Target: a density of 5.212 g/cm³ for TiGeO4 (P2_1/c), within 0.005 g/cm³. Variable: strain along [100] under uniaxial stress. Method: PBEsol in VASP 6.6.1. The calculations can be done at -4.5, -3, -1.5 and 0 % and at no other setting.

Start at 0 %. Result: 5.153 g/cm³. Because stretching a crystal usually lowers its density and the current value is too low, the next setting to try is -3 %. This yields 5.210 g/cm³. This lies within the tolerance. The search ends.